**Finding the shear strain between [001] and [010] that gives AlGaIn4P6 (Cm) the wanted minimum direct gap**

The question is at which shear strain between [001] and [010] the minimum direct gap of AlGaIn4P6 (Cm) reaches 1.470 eV, within 0.004 eV. I answered it with r2SCAN+D3(BJ) calculations in the unnamed code. Any run would have to use one of 0, +1.12, +2.25 and +3.38 %.

At 0 %, the first result is 1.498 eV.

My first run sat at the very end of the available settings. Its value came out too high. So the search can only move in one direction. I ran +1.12 % next. The result is 1.471 eV.

That is within the tolerance, so the search stops here.